Determining the biaxial strain in the (110) plane that yields a target volume per atom in Ni3Pt (Cu3Au type)

The question considered here is which biaxial strain in the (110) plane brings the volume per atom of Ni3Pt (Cu3Au type) to 11.834 Å³, to within 0.030 Å³. It is answered by calculations in the unnamed code with PBEsol. Runs were possible at -2, -1, 0, +1 and +2 % only, and the discussion below is confined to these settings.

The first calculation, at 0 %, gives 11.670 Å³.

At +2 %, the calculation gives 11.978 Å³. This setting was selected because the preceding value was too low and because stretching a crystal usually gives it more volume.

A straight line through the last two results reaches the target at about +1.1 %. The nearest available setting is +1 %, which gives 11.820 Å³.

The result agrees with the target of 11.834 Å³ to within the tolerance, so no further runs are required.